Worked example: choosing among crystals of space group Fmmm by mean nearest-neighbour distance

Consider 11 crystals of space group Fmmm. Using PET-OMat-S in UPET 0.3.1, we calculate the mean nearest-neighbour distance candidate by candidate until one reaches 2.6368 Å within 0.0200 Å. For each candidate we already know the mean atomic mass, as shown in the following table.

<table>
<tr><th>candidate</th><th>mean atomic mass (u)</th></tr>
<tr><td>CoPdB</td><td>58.72</td></tr>
<tr><td>Cs2PdPt2Se4</td><td>119.81</td></tr>
<tr><td>Rb2Pt3S4</td><td>98.27</td></tr>
<tr><td>SiSn</td><td>73.40</td></tr>
<tr><td>NbW2</td><td>153.53</td></tr>
<tr><td>MnFe3Co2Ni2</td><td>57.22</td></tr>
<tr><td>LaNi2Si2</td><td>62.49</td></tr>
<tr><td>TaW4</td><td>183.26</td></tr>
<tr><td>Ga2TeS</td><td>74.78</td></tr>
<tr><td>CrFeB</td><td>39.55</td></tr>
<tr><td>Ta2W</td><td>181.91</td></tr>
</table>

The search is guided by a trend seen in earlier results for crystals of space group Fmmm. In these, the ones with a higher mean atomic mass mostly have a larger mean nearest-neighbour distance as well.

The first candidate is Rb2Pt3S4, and its mean nearest-neighbour distance comes out as 2.6577 Å. The value lies above the target, so the next candidate should have a lower mean atomic mass. We take Ga2TeS, with 74.78 u, and obtain 2.6425 Å. This is the crystal we were looking for, and it took two runs to find it.